Target: a change in volume per atom of 3.38 %, within 0.20 %. Candidates: 12 sulfur-doped crystals. Method: PBEsol in VASP 6.6.1, one candidate per run.

The table lists the distance to the site's neighbours for each candidate, taken from earlier calculations.

\begin{tabular}{lrrr}
\hline
candidate & crystal structure & defect & mean distance to neighbours (Å) \\
\hline
Ge3N4 & P31c & S-doped, cell of 28 atoms & 2.341 \\
In2SbP & R3m & S-doped, cell of 28 atoms & 2.642 \\
K3SbSe4 & R3c & S-doped, cell of 32 atoms & 2.354 \\
Cd2TeSe & P3m1 & S-doped, cell of 36 atoms & 2.577 \\
AlGaIn4As2P4 & C222 & S-doped, cell of 24 atoms & 2.621 \\
B3PN2 & Cm & S-doped, cell of 36 atoms & 1.890 \\
CsHF2 & I4/mcm & S-doped, cell of 32 atoms & 1.633 \\
Nb2N & P-31m & S-doped, cell of 27 atoms & 2.305 \\
Zr3HfN4 & Pm-3m & S-doped, cell of 64 atoms & 2.444 \\
GaAlN2 & P3m1 & S-doped, −2\% biaxial strain in the (0001) plane, cell of 36 atoms & 2.228 \\
ZrHf2CN2 & P3m1 & S-doped, cell of 24 atoms & 2.444 \\
Al2PN & R3m & S-doped, −1.5\% biaxial strain in the (0001) plane, cell of 28 atoms & 2.293 \\
\hline
\end{tabular}

In earlier results for sulfur-doped crystals, those with a larger distance to the site's neighbours mostly have a smaller change in volume per atom. The choice of candidate follows this trend.

1. First calculated is S-doped GaAlN2: 2.45 %.
2. Below the target. Next is S-doped B3PN2, whose distance to the site's neighbours is smaller at 1.890 Å, giving 3.45 %.

This crystal is the one sought, and the search ends.